AlGa2As3 (Imm2): biaxial strain in the (001) plane required for a given strain normal to the plane

For AlGa2As3 (Imm2), the biaxial strain in the (001) plane giving a strain normal to the plane of 0.7 %, to within 0.2 %, was sought through a series of calculations with PBEsol in GPAW. Calculations could be carried out only at -1.6, -0.8, +0.8 and +1.6 %.

A first calculation at +1.6 % yielded -1.6 %. The value so far was too low. Since a crystal that is stretched in a plane usually gets thinner across it, the next run used -0.8 %, which gave 0.8 %. The target of 0.7 % was thereby met within the tolerance, and the search ended after two runs.